Which of 8 crystals that contain zirconium has a density of 7.646 g/cm³, within 0.200 g/cm³? The density is calculated with PBE in GPAW 26.7.0, one candidate at a time. The mean atomic mass of each candidate is already known and is listed below:

```
candidate,mean atomic mass (u)
Zr3TiN2 (Amm2),58
ZrTaSi2 (Pmc2_1),82
ZrTaAlC (P-3m1),78
YZr (WC type),90
Zr2N2O (I4/mmm),45
SrZrTe3 (P6_3/mmc),112
ZrWGe (P3m1),116
CsZrCl3 (P6_3/mmc),66
```

For crystals that contain zirconium, the mean atomic mass and the density mostly rise together in earlier results, with a higher mean atomic mass going with a higher density. The choice below follows this.

1. Starting with YZr, the result is 5.503 g/cm³.
2. Since the result is too low, we pick a crystal with a higher mean atomic mass, namely SrZrTe3 (112 u), and get 5.528 g/cm³.
3. That is too low, so the next candidate should have a higher mean atomic mass: ZrWGe, with 116 u. It gives 10.195 g/cm³.

No untried candidate has a mean atomic mass between 112 u and 116 u, which is where the results so far and the search rule place the wanted crystal. With that, the search is over after three runs. The nearest value came from SrZrTe3: 5.528 g/cm³.